Task: pick out, from 10 films with (10-10) faces, one with a surface energy of 0.6 J/m² (within 0.1 J/m²). The surface energy comes from LDA runs in CP2K 2026.2, one crystal per run. Earlier calculations give the mean nearest-neighbour distance of each candidate. They are listed below.

| candidate | crystal structure | film | mean nearest-neighbour distance (Å) |
|---|---|---|---|
| MgTe(10-10) | NiAs type | 7.2 Å | 2.910 |
| VMoN2(10-10) | P-3m1 | 7.2 Å | 2.001 |
| Cs2ZrF6(10-10) | P-3m1 | 10.7 Å | 2.202 |
| ZrN(10-10) | NiAs type | 5.5 Å | 2.174 |
| NiSb(10-10) | NiAs type | 6.8 Å | 2.482 |
| Y(10-10) | hcp | 9.3 Å | 3.368 |
| Si5SnC6(10-10) | P31m | 14.3 Å | 1.851 |
| NiCuSb2(10-10) | P-3m1 | 14.0 Å | 2.510 |
| ZnS(10-10) | wurtzite | 6.6 Å | 2.225 |
| CoSn(10-10) | P6/mmm | 6.0 Å | 2.486 |

For films with (10-10) faces, earlier results link mean nearest-neighbour distance and surface energy. Where the mean nearest-neighbour distance is larger, the surface energy is mostly lower. That steers the search.

Start with NiSb(10-10). The calculated surface energy is 1.2 J/m². A larger mean nearest-neighbour distance should bring the value down. So we try MgTe(10-10), at 2.910 Å. The result is 0.6 J/m². This is the crystal we were looking for.